# Picking out one of the crystals of space group Fm-3m by its formation energy

The question is which of 11 crystals of space group Fm-3m has a formation energy of -2.877 eV/atom, within 0.100 eV/atom. The formation energy is calculated for one candidate at a time with PBEsol in VASP.

From earlier calculations, the mean nearest-neighbour distance of each candidate is already known:

```
candidate	mean nearest-neighbour distance (Å)
Cs2GeF6	2.124
Cs2ScInH6	2.302
La2ScAlO6	2.061
Sr2NiMoSe6	2.603
Lu2TiAlO6	1.999
Ag2AuAsCl6	2.658
Ba2ZrPbO6	2.267
SrTi2PbO6	2.117
Cs2InCoF6	2.280
Rb2NbBiO6	2.187
Cs2LiYCl6	2.792
```

In earlier results for crystals of space group Fm-3m, those with a larger mean nearest-neighbour distance have mostly had a higher formation energy as well, and this guides the choice here.

1. The search begins with Ag2AuAsCl6, for which the formation energy is -0.142 eV/atom.
2. The result is too high, so a crystal whose mean nearest-neighbour distance is smaller comes next. That is La2ScAlO6 (2.061 Å), which gives -3.471 eV/atom.
3. A straight line through the last two results puts the target at a mean nearest-neighbour distance of about 2.168 Å. Of the remaining candidates, Rb2NbBiO6 comes closest at 2.187 Å, and it gives -1.866 eV/atom.
4. From a straight line through the last two points, the target should lie at a mean nearest-neighbour distance of around 2.108 Å. SrTi2PbO6, at 2.117 Å, is the closest of those left and gives -2.844 eV/atom.

So SrTi2PbO6 is the answer, giving -2.844 eV/atom, and the search needed four runs.